Among 11 crystals that contain gallium, one is sought whose maximum lasting d-shell moment equals 0.31 μB to within 0.04 μB. Candidates are calculated one by one with PBEsol+DMFT in w2dynamics 1.1.5 on the bands of Quantum ESPRESSO 7.5. Prior to the calculations, each structure was relaxed using r2SCAN. DMFT describes the paramagnet at 600 K.

Earlier calculations provide the following maximum instantaneous d-shell moment for the candidates.

\begin{tabular}{lrr}
\hline
candidate & structure & max. instantaneous moment of a d shell (μB) \\
\hline
VGaO4 & Cmcm & 1.474 \\
Li2GaRh & F-43m & 1.087 \\
VGa & Cmcm & 1.950 \\
VMnGaNi & F-43m & 1.981 \\
Sc2Ga4FeGe2 & I4/mmm & 1.680 \\
La2MnGaO6 & R-3 & 3.925 \\
Ti2GaC & R-3m & 1.546 \\
Ti3Ga & Cu3Au type & 1.672 \\
Nb2GaC & R3m & 1.693 \\
Ga3WMo2O12 & C2/m & 1.579 \\
Cr4GaIn & P4/nmm & 2.359 \\
\hline
\end{tabular}

For crystals that contain gallium, earlier results indicate that the maximum lasting d-shell moment is mostly larger where the maximum instantaneous d-shell moment is larger. This serves as a guide. For the first candidate, Sc2Ga4FeGe2, the calculated maximum lasting d-shell moment is 0.24 μB. A value below the target calls for a larger maximum instantaneous d-shell moment. The choice is Nb2GaC, whose maximum instantaneous d-shell moment is 1.693 μB, and its result is 0.07 μB. Nb2GaC does not follow the expected trend, since its result lies further from the target. The maximum instantaneous d-shell moment is not the only influence. The search is continued. Since the value is too low, the search moves to a larger maximum instantaneous d-shell moment. VGa, with 1.950 μB, gives 0.28 μB. This is the crystal sought. The search ends after three runs.